I searched 11 crystals of space group Fm-3m for an effective electron mass of 0.15 mₑ, allowing 0.01 mₑ either way, calculating one candidate at a time with WC in FLEUR MaX-R8.1. All structures come from an earlier relaxation with r2SCAN, and I used them as they were.

The table below lists the band gap of each candidate, taken from earlier calculations.

```
candidate,band gap (eV)
ZrTiSn2O6,1.716
Sr2HfSiO6,4.267
ZrSnPb2O6,2.473
CsRbCd2Br6,0.651
Sr2HfGeO6,4.525
Ba2ZrPbO6,2.253
Mg2ZrSnO6,0.982
K3P,0.885
Sr2AlSbO6,2.279
Sr2YSbO6,3.715
Sr2GaSbO6,1.074
```

Earlier results show that, among crystals of space group Fm-3m, a larger band gap mostly goes with a larger effective electron mass. This guided which candidate I tried next.

I calculated Ba2ZrPbO6 first. The result was 0.37 mₑ. Too high. I picked CsRbCd2Br6 next, with a smaller band gap of 0.651 eV, and obtained 0.14 mₑ. The value is close enough to 0.15 mₑ, so this crystal is the one I wanted, found after two runs.